We seek, among 10 crystals that contain lithium, one whose electronic permittivity is 2.3 within 0.2, calculating the electronic permittivity of one candidate at a time with PBEsol in VASP 6.6.1.

The table lists the band gap of each candidate as obtained in earlier calculations.

| candidate | band gap (eV) |
|---|---|
| CsLi3F4 (Pm-3m) | 3.312 |
| Li3Sb (Fm-3m) | 0.715 |
| KLiTaNbO6 (F-43m) | 1.848 |
| Li4SO (P4/mmm) | 2.613 |
| Li2TiGeO5 (P4/nmm) | 3.586 |
| Li2ScInO4 (I-4m2) | 2.955 |
| LiAg3Cl4 (Pm-3m) | 0.908 |
| Li2HfF6 (P-31m) | 7.639 |
| Li2SnN2 (P-3m1) | 2.041 |
| Li3NbO8 (I-42m) | 2.440 |

In earlier results for crystals that contain lithium, the electronic permittivity is mostly lower where the band gap is larger. This is used to select among the candidates.

First candidate: KLiTaNbO6, with an electronic permittivity of 5.8. The result exceeds the target. Next: Li2TiGeO5, whose band gap is larger (3.586 eV). Result: 3.8. Above the target, so the choice moves to a larger band gap. Li2HfF6 (7.639 eV) gives 2.3. The result matches the target 2.3, so this is the crystal looked for. The search stops after three runs.